Among 16 crystals of space group Cm, one with a formation energy of -1.805 eV/atom, within 0.100 eV/atom, is sought. Each candidate gets a separate LDA calculation in Quantum ESPRESSO.

Each candidate's mean atomic mass is known in advance and listed below.

```
candidate     mean atomic mass (u)
Zn2Al3GaO8                   29.24
Al2Ga3As5                    63.77
AlGa2In3P6                   58.06
AlGa6InAs6P2                 66.98
InCuSn                       99.03
Sc2TiSiO7                    25.26
Ga2Cd3SiO8                   45.20
Al3B5As8                     45.90
Y4ZrHfSi2O14                 41.16
Mg2TiSn3O10                  38.29
Al2Cd3SiO8                   39.09
ZnCd2SeS2                    72.22
Zn5CdSe3S3                   64.37
Ba2Mg4SbAs3                  71.84
Y3AlGaIn3N8                  51.25
Nb4CN3                       53.21
```

Earlier results for crystals of space group Cm show that a higher mean atomic mass mostly goes with a higher formation energy. This guides the choice.

1. Candidate one is Al3B5As8, at 0.066 eV/atom.
2. A lower mean atomic mass should lower the result, so Sc2TiSiO7 (25.26 u) follows and gives -3.596 eV/atom.
3. A straight line through the last two results puts the target at a mean atomic mass of about 35.35 u. Of the remaining candidates, Mg2TiSn3O10 comes nearest, at 38.29 u, and gives -2.487 eV/atom.
4. The last two results, joined by a straight line, place the target at a mean atomic mass of about 46.30 u. Ga2Cd3SiO8, at 45.20 u, is nearest and gives -1.837 eV/atom.

That matches the target of -1.805 eV/atom, so this is the crystal sought. The search ends after four runs.